We have 13 crystals of three elements and want one with a formation energy of -1.8320 eV/atom, give or take 0.1000 eV/atom. Each candidate gets its own r2SCAN calculation in the unnamed code. We already know the mean atomic mass for all candidates. Here are the values.

| candidate | mean atomic mass (u) |
|---|---|
| Co2AgW (P4/mmm) | 102 |
| Cd3TeS2 (P3m1) | 88 |
| ZnHgSe2 (Pmn2_1) | 106 |
| ZrTaC2 (P-6) | 74 |
| Na3CrCl6 (P-31c) | 33 |
| PdPt3Si4 (Cm) | 100 |
| Ta2AgRu (I4/mmm) | 143 |
| MgSnO3 (R-3) | 38 |
| CoAs6Te2 (P-62m) | 85 |
| YGa3O6 (R3) | 39 |
| Na4LiBr5 (I4/mmm) | 50 |
| NaMgF3 (Pnma) | 21 |
| Ge3SnO8 (C2) | 39 |

In earlier results for crystals of three elements, candidates whose mean atomic mass is higher mostly have a formation energy that is higher. This guides which one the search tries.

1. The search starts with MgSnO3. Its formation energy is -2.3093 eV/atom.
2. That is too low, so we pick a crystal with a higher mean atomic mass: Na4LiBr5, with 50 u. It gives -1.8714 eV/atom.

This crystal fits the target, and the search finishes after two runs.